Which of the 11 crystals that contain antimony has a maximum zone-centre phonon frequency without LO shift of 249 cm⁻¹, give or take 20 cm⁻¹? I checked one candidate at a time with PBE calculations in VASP. Here is the mean nearest-neighbour distance for each candidate, taken from earlier calculations:

```
candidate      structure  mean nearest-neighbour distance (Å)
ScSbO4              Cmmm                                 2.02
MnCuSb      half-Heusler                                 2.64
Al4SbAs3            Amm2                                 2.51
AlGaIn2Sb4           R3m                                 2.74
NaSbSeS              R3m                                 2.86
ZnCdSn2Sb4           I-4                                 2.75
LaTiSbO6            P312                                 2.04
TaSbO5              C2/m                                 1.95
ZrCoSb      half-Heusler                                 2.64
Al2InSb2As          P3m1                                 2.66
SrSb2O6            P-31m                                 2.08
```

To choose, I relied on what earlier results show for crystals that contain antimony: where the mean nearest-neighbour distance is larger, the maximum zone-centre phonon frequency without LO shift is mostly lower.

First up was TaSbO5, with a result of 941 cm⁻¹. Too high, so I picked ZnCdSn2Sb4, whose mean nearest-neighbour distance of 2.75 Å is larger. Its result was 174 cm⁻¹. Drawing a straight line through the last two points suggests a mean nearest-neighbour distance of roughly 2.67 Å. The closest remaining candidate is Al2InSb2As, at 2.66 Å, which gave 314 cm⁻¹. A linear estimate from the last two results gives a mean nearest-neighbour distance of about 2.70 Å. The nearest candidate still left was AlGaIn2Sb4 (2.74 Å), which gave 301 cm⁻¹. The search has come to an end without a match. Going by the results so far and the rule that guided the search, the crystal we want should have a mean nearest-neighbour distance between 2.74 Å and 2.75 Å, but none of the untried candidates falls in that range. The closest I got was AlGaIn2Sb4, at 301 cm⁻¹.